The task is to find the strain along [001] under uniaxial stress at which the transverse strain of Mg2CdPI2Cl (P4/mmm) reaches 0.186 %, within 0.040 %. This is determined by calculations with PBE in GPAW 26.7.0. Calculations are available only at the following settings: -2, -1, +1 and +2 %.

A first calculation at +1 % yields -0.187 %. The last value is too low. Because a crystal that is stretched in one direction usually shrinks across it, the search moves to -1 %. The result there is 0.198 %. This meets the target of 0.186 % within the tolerance, and the search stops here. An interpolation between the runs places the exact value of 0.186 % near -0.94 %.